## Density of crystals that contain zirconium: search for a target value

The density was to come to 8.82 g/cm³, within 0.20 g/cm³, for one of 14 crystals that contain zirconium. The candidates were calculated singly with PET-MAD-S 1.6 in UPET 0.3.1. The table below lists the known mean atomic mass of each candidate.

| candidate | structure | mean atomic mass (u) |
|---|---|---|
| Zr2InN | P6_3/mmc | 77.82 |
| Zr3HfMo2N6 | P-3m1 | 60.68 |
| ZrTiSi4 | F222 | 41.91 |
| Zr2Rh2BiSb | R3m | 119.83 |
| SrZrPt4 | F-43m | 159.86 |
| ZrWS2 | Pmm2 | 84.80 |
| ZrTiN2 | C2 | 41.78 |
| MgZrSb2 | R-3m | 89.76 |
| ZrTi2N3 | I4/mmm | 38.16 |
| Zr2SiGe | Pmn2_1 | 70.79 |
| Zr3Au | Pm-3n | 117.66 |
| ZrNb3Si4 | Pm | 60.29 |
| ZrHf2PC | R3m | 98.24 |
| MgZrN2 | P3m1 | 35.89 |

Earlier results for crystals that contain zirconium showed that those with a higher mean atomic mass mostly had a higher density. This guided the choice of candidates. The first candidate was SrZrPt4, with a density of 14.30 g/cm³. Since the value exceeded the target, ZrWS2, with its lower mean atomic mass of 84.80 u, was taken next, giving 8.84 g/cm³. This one fell within the tolerance and was taken as the result of the search for 8.82 g/cm³.